A wanted change in volume per atom among point defects in crystals that contain calcium: work so far

I have 9 point defects in crystals that contain calcium to choose from, and I want one with a change in volume per atom of -0.91 % within 0.20 %. I compute the change in volume per atom for one candidate at a time, with PET-MAD-S 1.6 in UPET. Earlier calculations already provide the distance to the site's neighbours of each candidate. I list these values here.

```
candidate   crystal structure                                              defect  mean distance to neighbours (Å)
CaAl2Ni3               P6/mmm                          Zr-doped, cell of 36 atoms                           3.0803
CaZnCd                   Ima2                                              25% Au                           3.0658
CaMg2Sb2                P-3m1                                            16.7% Ge                           2.8826
SrCaAl4Si4               P2/m                                            12.5% In                           2.6574
BaCaGa4O8                Imm2                                            6.25% Cl                           2.3214
CaHgBi           half-Heusler                          Zn-doped, cell of 24 atoms                           3.0199
Na4CaCS                 P-6m2                          As-doped, cell of 28 atoms                           2.9021
CaSi2                    R-3m  12.5% Sb, −1.2% biaxial strain in the (0001) plane                           2.5829
CaPdBN                 P4/nmm                           C-doped, cell of 32 atoms                           1.4312
```

I used a trend from earlier results for point defects in crystals that contain calcium. Those with a larger distance to the site's neighbours mostly have a smaller change in volume per atom. The first calculation, for CaZnCd with 25% Au, gives -2.33 %. The value is too low. So the next pick is SrCaAl4Si4 with 12.5% In, whose distance to the site's neighbours is smaller, at 2.6574 Å. It gives 1.82 %. Drawing a straight line through the two latest results suggests a distance to the site's neighbours of roughly 2.9261 Å. The closest remaining crystal is As-doped Na4CaCS, at 2.9021 Å, which yields 1.85 %. The result for As-doped Na4CaCS moved away from the target, against the rule of thumb, so the distance to the site's neighbours is not all that counts. I continue the search. Since the result is too high, I moved to Zn-doped CaHgBi, whose distance to the site's neighbours is larger at 3.0199 Å. The result is -1.00 %. This crystal is the one that matches the target of -0.91 %, so the search is complete.